Target maximum gap near the Fermi level in point defects in crystals that contain gallium

Which of 12 point defects in crystals that contain gallium has a maximum gap near the Fermi level of 1.61 eV within 0.10 eV? Candidates calculated in turn with r2SCAN+D3(BJ)-ATM using the unnamed plane-wave code.

Known values of distance to the site's neighbours from previous calculations, per candidate:

```
candidate   crystal structure                      defect  mean distance to neighbours (Å)
GaInO3               P6_3/mmc                    12.5% Al                            1.874
GaS                  P6_3/mmc  Sn-doped, cell of 32 atoms                            2.530
GaAlN2                  P-4m2  Si-doped, cell of 32 atoms                            1.776
GaAgSe2                 I-42d  Al-doped, cell of 40 atoms                            2.392
AlGaInP3               C222_1  Zn-doped, cell of 24 atoms                            2.364
GaInN2                     Cm  Sn-doped, cell of 36 atoms                            2.097
GaInAsP                    Cm                    16.7% Si                            2.480
GaSb              zinc blende  Sn-doped, cell of 32 atoms                            2.603
CaGa2O4                spinel  Cd-doped, cell of 28 atoms                            2.133
Al2GaAs2P                  Cm  Se-doped, cell of 36 atoms                            2.529
GaAs              zinc blende  Sb-doped, cell of 32 atoms                            2.745
Al5Ga3AsP7                R3m   B-doped, cell of 48 atoms                            2.073
```

For point defects in crystals that contain gallium, earlier results give a trend: where the distance to the site's neighbours is larger, the maximum gap near the Fermi level is mostly smaller. The choice of candidates follows this.

First candidate: Se-doped Al2GaAs2P. Maximum gap near the Fermi level: 1.74 eV.

Too high, so the search moves to a larger distance to the site's neighbours. Sn-doped GaSb, with 2.603 Å, gives 0.48 eV.

Estimate by straight line: distance to the site's neighbours ≈ 2.537 Å. Next Sn-doped GaS (2.530 Å): 1.56 eV.

This is the crystal sought. Search closed.